Adjustment of pressure to set the minimum direct gap of ZrTiGe2O6 (I4mm)

This section determines, by PBEsol calculations in GPAW 26.7.0, the pressure that brings the minimum direct gap of ZrTiGe2O6 (I4mm) to 2.15 eV within 0.02 eV. The set of permitted settings is restricted to 0, 5, 10 and 15 GPa.

A first calculation at 0 GPa returns 2.54 eV.

With 5 GPa, the next run gives 2.28 eV. This setting was chosen because the first run, made at the outermost available setting, gave a value above the target, which leaves settings on one side only.

Since the value approached the target without reaching it, the setting is moved further, to 15 GPa, giving 2.07 eV.

Assuming a straight line through the last two results, the target lies near 11.2 GPa. The run is made at the closest available setting, 10 GPa, and gives 2.16 eV.

The tolerance is met, and no further runs are needed. The search took four runs.